## Search among crystals that contain indium for a target formation energy

The aim is to find, among 11 crystals that contain indium, one with a formation energy of -1.11 eV/atom, within 0.07 eV/atom. Candidates are calculated one at a time with LDA in CP2K.

For every candidate, the mean atomic mass is known in advance:

```
candidate,structure,mean atomic mass (u)
InBiO3,Pnma,74.36
GaIn3O6,R3,51.02
InFeH2O4,Amm2,29.58
In2Sb2Te3S3,Cm,95.21
Ga2In4Sb3As2P,C2,95.40
InGe2SbTe5,P-3m1,113.32
In2SbAs,P3m1,106.58
AlGa2In2Sb5,R3m,100.49
AlInO3,R3c,37.96
Na3YIn2S6,C2/m,48.32
AlGa2InBi3As,Cm,122.89
```

Earlier results for crystals that contain indium show that those with a higher mean atomic mass mostly have a higher formation energy, and this guides the choice.

First, InBiO3 is calculated, giving -1.51 eV/atom. Ga2In4Sb3As2P follows, as its mean atomic mass of 95.40 u is higher and the last result was too low. The result is -0.17 eV/atom. Since the result is too high, In2Sb2Te3S3 is chosen for its lower mean atomic mass (95.21 u). It gives -0.28 eV/atom. The search ends without a match. Based on the results so far and the rule guiding the search, the wanted crystal should have a mean atomic mass between 74.36 u and 95.21 u, but none of the untried candidates falls in that range. The closest result was that of InBiO3, at -1.51 eV/atom.